Finding the pressure at which CuScO2 (P-6m2) reaches a target lattice parameter a

The question here is the pressure at which the lattice parameter a of CuScO2 (P-6m2) comes to 3.671 Å, within 0.004 Å. It is answered by calculations with PBE in Quantum ESPRESSO 7.5. Calculations can be done at 0, 2.5, 5 and 7.5 GPa and at no other setting.

The first value, obtained at 2.5 GPa, is 3.637 Å.

It is known that pressure usually shortens the lattice parameters. With the current value too low, the search continues at 0 GPa, which yields 3.669 Å.

This is within the tolerance, and the search ends.